This part looks for the shear strain between [0001] and [1-100] that gives Li2SnN2 (P-3m1) a mean nearest-neighbour distance of 2.088 Å, within 0.001 Å. All runs use PBEsol in the unnamed plane-wave code. Calculations are only available at the following settings: 0, +1.12, +2.25 and +3.38 %.

The starting point is 0 %, with a result of 2.093 Å. A first run at the outermost setting gave a value that was too high. The only way to go from there is toward the other end, so we tried +1.12 % next and got 2.088 Å. That falls within the tolerance, which finishes the search after two runs.